We sought, among 16 crystals of three elements, a crystal with a density of 2.1 g/cm³ to within 0.2 g/cm³. Candidates were calculated one after another with MACE-MPA-0+D3(BJ) using MACE. The candidates and their previously known mean atomic mass are as follows.

| candidate | mean atomic mass (u) |
|---|---|
| TaBiO4 (Cmc2_1) | 75.7 |
| GeSnSe4 (C2/m) | 84.5 |
| ZrTiO4 (P-4m2) | 33.8 |
| ZnSn5O6 (Cm) | 62.9 |
| Bi2S2O (P4/nmm) | 99.6 |
| MgZnSe2 (P-6m2) | 61.9 |
| CaTiO3 (Pnma) | 27.2 |
| La2AsN (Fd-3m) | 91.7 |
| Si3GeO8 (P3m1) | 23.7 |
| GeCO4 (C2) | 24.8 |
| HfSeS (P-3m1) | 96.5 |
| LaLuO3 (Pnma) | 72.4 |
| Ba4TeSe3 (Pm-3m) | 114.2 |
| NbNO (C2/m) | 41.0 |
| NaNO3 (R-3c) | 17.0 |
| Bi5SbS9 (Cm) | 97.0 |

Earlier results for crystals of three elements show that those with a higher mean atomic mass mostly have a higher density. This trend was used to guide the choice among the candidates.

1. For NbNO, the first candidate, the calculation yields 4.9 g/cm³.
2. As the result exceeds the target, we turned to a crystal with a lower mean atomic mass, namely NaNO3 (17.0 u), which yields 2.2 g/cm³.

The result lies within the tolerance, and this crystal is therefore the one sought.